The task was to determine at which biaxial strain in the (0001) plane Al4Te2SeS (P3m1) has a density of 3.760 g/cm³ to within 0.020 g/cm³. I answered it with r2SCAN+D4 runs in VASP. My runs are restricted to a fixed set of settings, namely -3, -1.5, 0, +1.5 and +3 %.

At 0 %, the first result was 3.597 g/cm³.

The last value was too low. Because stretching a crystal usually lowers its density, I chose −1.5 % for the next run, and it gave 3.677 g/cm³.

From a straight line through the last two runs I expected the target near −3.1 %. The run at −3 %, the nearest setting, gave 3.762 g/cm³.

The result lies within the tolerance of the target, so no further runs are needed.